For InAlN2 (P3m1), we vary the biaxial strain in the (0001) plane until the density matches 5.46 g/cm³ to within 0.01 g/cm³, calculated with WC in SIESTA 5.4.2. Runs can be carried out only at -0.8, 0, +0.8 and +1.6 %, with no intermediate settings.

The first run, at 0 %, gives 5.40 g/cm³.

-0.8 % is chosen next because the value is too low and stretching a crystal usually lowers its density. This run gives 5.46 g/cm³.

The search is complete after two runs, since this value matches the target within the tolerance.